The task: find, among 12 crystals that contain magnesium, a crystal whose minimum direct gap comes within 0.200 eV of 2.715 eV. GPAW 26.7.0 computes one candidate after the other with PBE0@PBE. A prior relaxation with PBEsol fixes the crystal structures used here. We already know the mean atomic mass for all candidates. Here are the values.

| candidate | structure | mean atomic mass (u) |
|---|---|---|
| Mg3ZnSe4 | C2/m | 57 |
| Mg2GeH2O5 | Imm2 | 20 |
| Mg3Hg3Se2S4 | Cm | 80 |
| MgF2 | P6_222 | 21 |
| MgS | P6_3mc | 28 |
| Mg2ZnHgSe4 | Cm | 79 |
| CsKMgTe2 | P-4m2 | 90 |
| MgGeO3 | R-3 | 29 |
| KMgBO3 | P6_3/mmc | 20 |
| MgCdSe2 | P3m1 | 74 |
| MgZn2CdS4 | Pm | 49 |
| MgHfO3 | Cmce | 50 |

In earlier results for crystals that contain magnesium, candidates whose mean atomic mass is higher mostly have a minimum direct gap that is smaller. This guides which one the search tries.

1. For Mg3Hg3Se2S4, the first candidate, the calculation returns 2.111 eV.
2. Too low. We turn to MgCdSe2, whose mean atomic mass is lower at 74 u, and obtain 2.938 eV.
3. Drawing a straight line through the latest two points, we expect the target at a mean atomic mass of about 76 u. Mg2ZnHgSe4, with 79 u, is the nearest choice and returns 2.625 eV.

This is the crystal the search is after, found after three runs.